I want to find, among 11 crystals that contain lead, one with a band gap of 1.889 eV within 0.100 eV. Each candidate is calculated separately with r2SCAN+rVV10 in the unnamed code.

Below is the mean atomic mass of every candidate, known before the search.

```
candidate          structure  mean atomic mass (u)
ZrTi2Pb3O9             P-3m1                 63.50
Pb2SO                 Pmc2_1                115.61
Pb7SeS6                 C2/m                122.98
SiSnPbC                  R3m                 91.50
PbTiO3      cubic perovskite                 60.61
Pb3TeSeS                P3m1                143.37
TiZn2PbO6                 R3                 48.18
Pb3BPO3             P6_3/mmc                 88.92
HfPb3O8                 Immm                 77.34
PbO                   P6_3mc                111.60
ZrTiPb2O6               I4/m                 64.95
```

I choose using a trend from earlier results for crystals that contain lead: where the mean atomic mass is higher, the band gap is mostly smaller.

1. My first choice is TiZn2PbO6, which gives 2.131 eV.
2. To bring the value down I need a higher mean atomic mass, so I calculate PbTiO3 (60.61 u) and find 1.900 eV.

With this I have found the crystal for the target of 1.889 eV after two runs.